We sought the biaxial strain in the (110) plane at which the Fermi velocity of HfN (rock salt) reached 11.3 ×10⁵ m/s to within 0.1 ×10⁵ m/s, using PBE calculations in CP2K. Only the settings -3.6, -2.4, -1.2 and 0 % were accessible to the calculations.

The first run, at 0 %, gave 10.8 ×10⁵ m/s. With the first run at one end of the range and its value too low, the remaining settings all lay on one side. We ran -2.4 % next and obtained 11.0 ×10⁵ m/s.

The previous step fell short, so -3.6 %, further along, came next. It gave 11.3 ×10⁵ m/s. It was within the tolerance, so the search stopped there.